### Refractive index across crystals that contain sulfur: search for a target value

This search goes through 9 crystals that contain sulfur, calculating the refractive index of each in turn with PBEsol in Quantum ESPRESSO, until one reaches 2.97 within 0.03. Each candidate's band gap, known from earlier calculations, is shown in the table.

```json
[
  {"candidate": "MgZnS2", "structure": "P-4m2", "band gap (eV)": 2.6},
  {"candidate": "NbCu3Se2S2", "structure": "Cmm2", "band gap (eV)": 1.4},
  {"candidate": "Rb2S", "structure": "P6_3/mmc", "band gap (eV)": 2.1},
  {"candidate": "TiSeS", "structure": "I2_12_12_1", "band gap (eV)": 1.0},
  {"candidate": "LiAlS2", "structure": "I-42d", "band gap (eV)": 3.4},
  {"candidate": "BeCd3SeS3", "structure": "R3m", "band gap (eV)": 1.4},
  {"candidate": "RbKS3", "structure": "Cmc2_1", "band gap (eV)": 1.3},
  {"candidate": "Ca4TeS3", "structure": "Pm-3m", "band gap (eV)": 1.9},
  {"candidate": "Na8Se3S", "structure": "Pm-3m", "band gap (eV)": 2.1}
]
```

For crystals that contain sulfur, a larger band gap has mostly gone with a lower refractive index in earlier results. The choice is guided by that.

First up: RbKS3, with a refractive index of 2.07. With the value too low, TiSeS is tried next for its smaller band gap of 1.0 eV. Result: 2.95. This crystal is the one sought, matching 2.97. The search ends after two runs.